The task is to find the biaxial strain in the (0001) plane at which the band gap of SnS2 (CdI2 type) reaches 2.172 eV, within 0.010 eV. Each run is a G0W0@PBE calculation in ABINIT 10.8.3. Before these calculations, all structures had been relaxed with PBE+D3(BJ). The workflow accepts -1, -0.5, 0, +0.5 and +1 % as settings and no others.

Starting at 0 %, the run returns 2.057 eV. Too low, but a single run cannot show which way to move. The second run, at -1 %, yields 2.175 eV. At -1 % the value is 2.175 eV, which meets the target. The search ends after two runs. Interpolation between the runs places the exact value of 2.172 eV at about -0.975 %.